**Searching for a wanted volume per atom across crystals of space group P-3m1**

Among 12 crystals of space group P-3m1, we look for one whose volume per atom comes to 19.75 Å³, allowing 0.90 Å³ either way. We calculate the volume per atom with PBEsol in the unnamed plane-wave code, one crystal at a time. We already know the mean atomic mass of every candidate. It is shown in the table below.

\begin{tabular}{lr}
\hline
candidate & mean atomic mass (u) \\
\hline
GeSb4Te4 & 119 \\
Al & 27 \\
BiTe & 168 \\
Fe2Si & 47 \\
CaMn2P2 & 42 \\
Mn3N2 & 39 \\
Mg2H2O3 & 14 \\
Rh3Si2 & 73 \\
Mn & 55 \\
Mg2ZnO3 & 27 \\
V2N3 & 29 \\
GeSb4Te7 & 121 \\
\hline
\end{tabular}

Earlier results for crystals of space group P-3m1 show that those with a higher mean atomic mass mostly have a larger volume per atom as well. We can use this to guide our choice among the candidates. We begin the search with Fe2Si. The result is 10.40 Å³. Too low. So the next pick has a higher mean atomic mass. Rh3Si2, with 73 u, gives 13.66 Å³. The last two results define a straight line, and that line meets the target at a mean atomic mass of about 122 u. Of the remaining candidates, GeSb4Te7, with 121 u, is the best match. It gives 30.53 Å³. The result is above the target. Moving to a lower mean atomic mass leads to GeSb4Te4, whose mean atomic mass is 119 u. The calculation gives 29.79 Å³. The search has now run its course without finding the crystal it was looking for. Based on the results and the rule we followed, the mean atomic mass of that crystal should lie between 73 u and 119 u. The remaining candidates all lie outside this range. For reference, the closest result was that of Rh3Si2, at 13.66 Å³.